At which biaxial strain in the (001) plane does IrRuSiGe (P4mm) have a strain normal to the plane of −0.7 %, within 0.1 %? The calculations below, done with optB88-vdW in CP2K, answer this. The setup allows runs at -1, -0.5, +0.5 and +1 % and at no other settings.

At +1 %, the first run gives −1.0 %. The value so far is too low. Since a crystal that is stretched in a plane usually gets thinner across it, the next run was −0.5 %, which gave 0.5 %. A straight line through the last two runs reaches the target at about +0.70 %. The nearest available setting is +0.5 %, which gives −0.5 %. The search ends without a setting inside the tolerance. +0.5 % and +1 % are neighbours, and −0.7 % falls between their results, yet both miss it. +0.5 % comes closest with −0.5 %. Interpolating linearly between the two gives about +0.70 % for −0.7 %.

The runs above, in the order they were done:

```
strain (%)  normal strain (%)
1                        −1.0
−0.5                      0.5
0.5                      −0.5
```